We want to find the biaxial strain in the (0001) plane at which ZrN (NiAs type) has a volume per atom of 12.04 Å³, give or take 0.01 Å³. To get there we run CHGNet 0.3.0 calculations in the chgnet package. The settings we can run are -1.5, -1, -0.5 and 0 %, and those are the only ones available to us.

Starting at 0 %, we get 12.23 Å³. Here the physics tells us where to go: stretching a crystal usually gives it more volume. Our value is too high, so we step to -1 % and get 12.10 Å³.

The linear estimate from the last two runs is about -1.46 %. We take -1.5 %, the nearest setting we have, which gives 12.04 Å³. That is within the tolerance, and the search stops after three runs.